# Screening crystals of space group P3m1 by maximum zone-centre phonon frequency without LO shift

The question: which of 11 crystals of space group P3m1 has a maximum zone-centre phonon frequency without LO shift of 345 cm⁻¹, within 20 cm⁻¹? We calculate the maximum zone-centre phonon frequency without LO shift with SevenNet-l3i5 in SevenNet, one candidate at a time. From earlier calculations we already know the bulk modulus of each candidate:

\begin{tabular}{lr}
\hline
candidate & bulk modulus (GPa) \\
\hline
Tl2CO & 68 \\
ZrHfWN3 & 301 \\
ZrHfTaN3 & 268 \\
GaIn2Te2Se & 43 \\
HfGe3Sn4 & 55 \\
HfMoN & 280 \\
Al5GaAs5P & 80 \\
Hg4SeS3 & 47 \\
NbMoCN & 299 \\
Si7SnC8 & 202 \\
TiTa2Nb5C4 & 201 \\
\hline
\end{tabular}

Earlier results give a guide for crystals of space group P3m1: when the bulk modulus is higher, the maximum zone-centre phonon frequency without LO shift is mostly higher as well.

The first candidate, GaIn2Te2Se, comes out at 123 cm⁻¹. That is too low, so next we take a crystal with a higher bulk modulus: TiTa2Nb5C4, whose bulk modulus is 201 GPa. It gives 645 cm⁻¹. A linear estimate from the last two results points to a bulk modulus of roughly 110 GPa. The closest remaining candidate is Al5GaAs5P, at 80 GPa, which gives 317 cm⁻¹. Let's close this search. Our rule and the runs so far tell us the right crystal should sit between 80 GPa and 201 GPa in bulk modulus. There is no remaining candidate in that interval. Of everything we computed, Al5GaAs5P came closest, with 317 cm⁻¹.